## Effect of share of Se replaced by S on the band gap of GaCuSe2 (I-42d), with a target value in view

I search for the share of Se replaced by S that brings the band gap of GaCuSe2 (I-42d) to 0.772 eV ± 0.030 eV, calculating with r2SCAN+D3(BJ)-ATM in the unnamed plane-wave code. The settings I can compute are limited to 0, 25, 50, 75 and 100 %.

Run one, at 0 %: 0.621 eV. My first run used the setting at one end of the range, and its result came out too low. That leaves only settings on one side, so I ran 25 % next, which gives 0.792 eV. This result lies within the tolerance of the target, and I stop after two runs. An interpolation between the runs places exactly 0.772 eV near 22.1 %.